Among 8 crystals that contain mercury, we look for an elastic constant C11 of 81 GPa. Anything within 3 GPa will do. The elastic constant C11 comes from PBE calculations in VASP 6.6.1, done for one candidate after another. We already know the mean nearest-neighbour distance of every candidate from earlier calculations. Here they are.

| candidate | mean nearest-neighbour distance (Å) |
|---|---|
| ZnHg3Se4 (P-43m) | 2.584 |
| ZnHgSb (P4/nmm) | 2.953 |
| Be2Hg2SeS3 (P3m1) | 2.294 |
| CsHgSb (P6_3/mmc) | 3.287 |
| Be3HgSeS3 (P3m1) | 2.186 |
| HgRu3C (Pm-3m) | 2.223 |
| MgHg4S5 (R3m) | 2.557 |
| CsHgIBr2 (P4/mmm) | 3.136 |

Among crystals that contain mercury, a larger mean nearest-neighbour distance mostly goes with a lower elastic constant C11. This guides our choice.

We start with CsHgIBr2. The result is 33 GPa. With the result below the target, the search moved to ZnHgSb, whose mean nearest-neighbour distance is smaller at 2.953 Å, and obtained 31 GPa. ZnHgSb did not behave as the rule of thumb predicts. Its result lies further from the target. So more than the mean nearest-neighbour distance is at play. On to the next step. Since the value is too low, a crystal with a smaller mean nearest-neighbour distance is chosen next. This is MgHg4S5, with 2.557 Å, and it gives 79 GPa. That is our crystal. In total we made three runs.